# Tuning the volume per atom of Hf2TiCN2 (Imm2) by biaxial strain in the (001) plane

Which biaxial strain in the (001) plane gives Hf2TiCN2 (Imm2) a volume per atom of 11.41 Å³, within 0.01 Å³? Runs with SevenNet-0 in SevenNet 0.13.0 are used to find it. Runs are available only at 0, +0.75, +1.5 and +2.25 %.

The first setting is 0 %. It gives 11.32 Å³.

The last result was too low. The next setting was chosen on the side indicated by a known effect. That effect is that stretching a crystal usually gives it more volume. With +0.75 %, the value is 11.41 Å³.

This value lies close enough to the target of 11.41 Å³. The search is complete.